**Finding the biaxial strain in the (001) plane at which GeSnS2 (Cm) reaches a target volume per atom**

We sought the biaxial strain in the (001) plane at which the volume per atom of GeSnS2 (Cm) reaches 20.632 Å³, within 0.030 Å³, using LDA calculations in VASP 6.6.1. Within this study, runs can be made at -1.5, -0.75, 0, +0.75 and +1.5 % and at no other setting.

Starting from 0 %, we obtain 20.899 Å³. At this stage the result was too high. It is known that stretching a crystal usually gives it more volume, so -1.5 % was chosen next, giving 20.578 Å³. The target lies between the results at -1.5 % and 0 %, so -0.75 % was tried next. It gives 20.719 Å³. The search ended without a match. Although the target of 20.632 Å³ falls between the results for -1.5 % and -0.75 %, which are adjacent settings, both lie outside the tolerance. Of the two, -1.5 % comes closest (20.578 Å³). A straight line between them reaches the target at roughly -1.21 %.